### Looking among crystals of space group P6/mmm that contain cobalt for a given formation energy

To find a crystal with a formation energy of −0.2927 eV/atom, within 0.0300 eV/atom, among 10 crystals of space group P6/mmm that contain cobalt, we calculate the formation energy of the candidates one by one, with PBEsol in VASP.

The following table lists the mean nearest-neighbour distance for each candidate, taken from earlier calculations.

```
candidate	mean nearest-neighbour distance (Å)
LaMn2Co3	2.485
YCo5	2.460
TiAl6Co6	2.443
LaCo5	2.494
LaCo3Si2	2.434
ScCo5	2.415
YCo4B	2.225
LuYCo6B4	2.184
GdCo3Ni2	2.466
SrLi9Co2	2.623
```

We are guided by earlier results for crystals of space group P6/mmm that contain cobalt, in which those with a larger mean nearest-neighbour distance mostly show a higher formation energy.

The first candidate is SrLi9Co2, and its formation energy comes out as 0.2968 eV/atom. The result exceeds the target. Next comes ScCo5, with a smaller mean nearest-neighbour distance of 2.415 Å, and it gives −0.0966 eV/atom. Since the value is too high, we pick a candidate with a smaller mean nearest-neighbour distance. That is YCo4B, at 2.225 Å, which yields −0.3252 eV/atom. Let us take stock. The results so far, read together with the guiding rule, place the wanted mean nearest-neighbour distance between 2.225 Å and 2.415 Å, with −0.2927 eV/atom as the aim. No candidate we have not yet tried falls inside that window, so the search stops here. The nearest we came was −0.3252 eV/atom, for YCo4B.